This search varies the strain along [100] under uniaxial stress for GaAlAs2 (Cm). The target uniaxial stress is -1.858 GPa, within 0.200 GPa. Each run is a calculation with PBEsol in GPAW 26.7.0. The available settings are -1.6, -0.8, +0.8 and +1.6 %. No other setting can be run.

At +0.8 %, the first run gives 0.962 GPa.

The value so far is too high. Since more stretching needs more tensile stress, the next setting is -1.6 %. It gives -1.961 GPa.

This is within the tolerance. The search ends.